This section determines the biaxial strain in its plane at which the minimum direct gap of MoSe2 (single layer) equals 1.45 eV to within 0.01 eV, using PBE calculations in ABINIT 10.8.3. Within the present scheme, calculations are possible exclusively at -1, -0.5, 0, +0.5 and +1 %.

The initial run is made at -0.5 % and yields 1.50 eV.

As the result is too high and its dependence on the setting is not yet known, a second run follows at -1 %, which yields 1.55 eV.

Linear estimation from the last two results places the target near 0.00 %. The closest setting available is 0 %, where the value is 1.45 eV.

The result is within the tolerance, so the search is complete after three runs.